Goal for RbLaS2 (R-3m): find the biaxial strain in the (0001) plane that gives a volume per atom of 31.897 Å³, to within 0.080 Å³. Runs are done in UPET at the PET-OMat-S level. Calculations are limited to -2, -1, 0, +1 and +2 %.

Starting at 0 %, the calculation gives 31.121 Å³.

So far the value is too low. Known from physics: stretching a crystal usually gives it more volume. Next run uses +1 % and gives 31.517 Å³.

The last two runs, joined by a straight line, put the target near +2.0 %. Next is +2 %, the nearest available, with 31.914 Å³.

This meets the target of 31.897 Å³. Search ends.

In the order they were carried out, the runs were as follows.

| strain (%) | volume per atom (Å³) |
|---|---|
| 0 | 31.121 |
| 1 | 31.517 |
| 2 | 31.914 |